Finding a crystal with a given Young's modulus among crystals that contain lead

This record follows a search through 12 crystals that contain lead for a Young's modulus of 133.54 GPa, within 6.00 GPa. Each candidate is calculated in turn with PBE, using the unnamed code.

The formation energy of each candidate is known from earlier calculations and is listed below.

| candidate | formation energy (eV/atom) |
|---|---|
| SrGe2PbO6 (P4/mmm) | -1.72 |
| Si2Ge3Pb (Cm) | 0.17 |
| GePb2 (I-4m2) | 0.27 |
| Pb6Te2SeS3 (C2/m) | -0.49 |
| Pb2SeS (R-3m) | -0.56 |
| SrPbCl4 (R-3m) | -1.87 |
| WMoPb2O8 (I-4) | -1.89 |
| Y2InPb5 (I4/mmm) | -0.32 |
| Pb4Te2SeS (P2/m) | -0.47 |
| Ca2PbO4 (Pbam) | -2.13 |
| NbAlPb2O6 (Amm2) | -2.10 |
| ZrTi2Pb3O9 (P-3m1) | -2.33 |

Earlier results for crystals that contain lead show that those with a higher formation energy mostly have a lower Young's modulus. This guides the choice of the next candidate.

The first candidate is WMoPb2O8, whose Young's modulus comes out at 61.59 GPa.

Since the value falls short of the target, ZrTi2Pb3O9 was taken next because of its lower formation energy of -2.33 eV/atom. The result is 183.68 GPa.

Drawing a straight line through the last two results, we expect the target near a formation energy of -2.15 eV/atom. Ca2PbO4, with -2.13 eV/atom, is the nearest remaining candidate and gives 132.86 GPa.

This is the crystal we were looking for, and the search ends here.